Biaxial strain in the (010) plane and the band gap of AlInO3 (Imma)

Problem: determine the biaxial strain in the (010) plane that gives AlInO3 (Imma) a band gap of 1.876 eV ± 0.020 eV. Method: optB88-vdW, as run in CP2K 2026.2. The crystal structures were relaxed beforehand with PBE. Only the settings -2, -1, 0, +1 and +2 % can be computed.

We begin at 0 %, which yields 1.708 eV.
The value is below the target. Since a single point gives no direction, a second run follows at +2 %. It gives 1.497 eV.
A straight line through the last two runs reaches the target at about -1.6 %. The nearest available setting is -2 %, which gives 1.870 eV.
The result lies within the tolerance of the target value, and the search stops after three runs.

In order of execution, the runs described above are as follows.

```
strain (%)  band gap (eV)
0                   1.708
2                   1.497
-2                  1.870
```